The question is which of 10 crystals of space group R-3m that contain ruthenium has a density of states near the Fermi level of 0.554 states/eV per atom, within 0.030 states/eV per atom. It is answered by calculating the density of states near the Fermi level of the candidates one by one, with LDA in FLEUR. Before these calculations, the crystal structures had been relaxed with PBEsol.

For all candidates, the mean atomic mass is known in advance. It is given in the table below.

```
candidate   mean atomic mass (u)
Al2Ru5                        80
TiRu                          74
TaRu                         141
Lu4Ag2AuRu                   152
NiRuSi4                       45
CoRuMo4                       91
RuSi                          65
NiRuGe4                       75
RuRe                         144
NbRu                          97
```

Among crystals of space group R-3m that contain ruthenium, a higher mean atomic mass has mostly been found together with a higher density of states near the Fermi level in earlier results. The search is guided by this rule.

A value of 1.134 states/eV per atom is obtained for Al2Ru5, the first candidate.

This result is too high, so a crystal with a lower mean atomic mass is chosen next: NiRuSi4, whose mean atomic mass is 45 u. It gives 0.343 states/eV per atom.

If a straight line is drawn through the last two results, the target is expected at a mean atomic mass of about 54 u. The closest candidate left is RuSi (65 u), for which 0.529 states/eV per atom is obtained.

Since the result is close enough to the target, 0.554 states/eV per atom, this crystal is taken as the answer.